## Searching films with (001) faces for a given band gap

Among 12 films with (001) faces, we look for one with a band gap of 2.426 eV, to within 0.100 eV. Each candidate is calculated in turn, with PBE in VASP. Earlier calculations give us the mean nearest-neighbour distance of every candidate, listed below.

| candidate | crystal structure | film | mean nearest-neighbour distance (Å) |
|---|---|---|---|
| PtBiTe(001) | P2_13 | 10.2 Å | 2.73 |
| Ti2NbN3(001) | Immm | 18.3 Å | 2.11 |
| ZnSb(001) | Pbca | 12.3 Å | 2.64 |
| TiO2(001) | I4_1/amd | 4.9 Å | 1.94 |
| MgF2(001) | rutile | 7.7 Å | 1.94 |
| In5Ag2(001) | – | 13 Å, Ag at the surface | 2.97 |
| GeO2(001) | rutile | 5.8 Å | 1.82 |
| IrRu(001) | Pmmn | 9.5 Å | 2.63 |
| Al4SiO8(001) | C2/m | 7.4 Å | 1.79 |
| Fe2Ru(001) | Fmmm | 12.4 Å | 2.50 |
| CoSbS(001) | P2_13 | 11.7 Å | 2.32 |
| KIO4(001) | I4_1/a | 9.7 Å | 1.98 |

Among films with (001) faces, a larger mean nearest-neighbour distance mostly goes with a smaller band gap, according to earlier results. That helps us pick the next candidate.

The first candidate is ZnSb(001), and its band gap comes out as 0.283 eV.

That is too low, so next we take a crystal with a smaller mean nearest-neighbour distance: Ti2NbN3(001), whose mean nearest-neighbour distance is 2.11 Å. It gives 0.000 eV.

The result for Ti2NbN3(001) moved away from the target, against the rule of thumb, so the mean nearest-neighbour distance is not all that counts. We carry on with the search. Since the result is below the target, we pick Al4SiO8(001), with a smaller mean nearest-neighbour distance of 1.79 Å. Result: 2.340 eV.

That is within the tolerance, so the search is over.